Using PET-OMat-S+D3(BJ) in UPET, we calculate the Debye temperature of 9 crystals that contain niobium, one at a time, until we find one at 403.9 K within 8.0 K. Earlier calculations give us a starting point: the mean nearest-neighbour distance of each candidate, shown in the table below.

\begin{tabular}{lrr}
\hline
candidate & structure & mean nearest-neighbour distance (Å) \\
\hline
NbRuBi & half-Heusler & 2.71 \\
TaNb2Sb3 & Cm & 2.77 \\
Li3NbO4 & Pnma & 1.90 \\
NbRuAs & half-Heusler & 2.56 \\
NbRuSb & half-Heusler & 2.66 \\
NbRuP & half-Heusler & 2.51 \\
NbCrO4 & Cmcm & 1.89 \\
TaNb2P3 & Cm & 2.51 \\
NbGaO4 & I-4m2 & 1.98 \\
\hline
\end{tabular}

When choosing among crystals that contain niobium, it helps that a larger mean nearest-neighbour distance has mostly gone with a lower Debye temperature in earlier results for such crystals. We let this guide the search.

The search opens with TaNb2Sb3, whose calculated Debye temperature is 309.2 K. That is too low, so next we take a crystal with a smaller mean nearest-neighbour distance: NbRuP, whose mean nearest-neighbour distance is 2.51 Å. It gives 408.4 K. This is the crystal that meets the target, found after two runs.